Locating a target value of elastic constant C44 among crystals of space group I4/mmm that contain bismuth

The aim of this search is to identify, among 9 crystals of space group I4/mmm that contain bismuth, one whose elastic constant C44 equals 17.18 GPa to within 0.50 GPa. Each candidate was calculated individually with MACE 0.3.16 at the MACE-MPA-0 level.

The mean nearest-neighbour distance of each candidate, as known from earlier calculations, is listed in the table below.

| candidate | mean nearest-neighbour distance (Å) |
|---|---|
| Ba3Bi2O6 | 2.35 |
| BaMnBiP | 2.87 |
| AgPt2BiO4 | 2.07 |
| Sr4Bi2O | 2.90 |
| Bi2TeO2 | 2.58 |
| NaYBi | 3.11 |
| Bi2SeO2 | 2.53 |
| NaLaBi | 3.33 |
| YMnBi2 | 3.02 |

Earlier results for crystals of space group I4/mmm that contain bismuth show that those with a larger mean nearest-neighbour distance mostly have a lower elastic constant C44, and this trend was used to guide the choice of candidates.

The calculation for Sr4Bi2O, the first candidate, gives 20.77 GPa.

This is too high, so a crystal with a larger mean nearest-neighbour distance was chosen next: NaYBi, with a mean nearest-neighbour distance of 3.11 Å. It gives 17.42 GPa.

Its value matches the target of 17.18 GPa within the tolerance, so this is the crystal being looked for.